Question: at which strain along [11-20] under uniaxial stress does the band gap of CaMg2Sb2 (P-3m1) reach 1.331 eV, within 0.006 eV? Calculations with HSE06@PBE in GPAW 26.7.0 are used to answer it. Relaxation of the crystal structures had been carried out with PBE beforehand. Runs are available only at -1, -0.5, 0, +0.5 and +1 %.

First, at 0 %: 1.441 eV. That is too high, and one run does not show which way to go. A second run at −0.5 % gives 1.445 eV.

The last step went the wrong way, so +1 %, on the other side, is next. It gives 1.331 eV. The result meets the target (1.331 eV) within tolerance. Search complete.

Run log, in chronological order:

| strain (%) | band gap (eV) |
|---|---|
| 0 | 1.441 |
| −0.5 | 1.445 |
| 1 | 1.331 |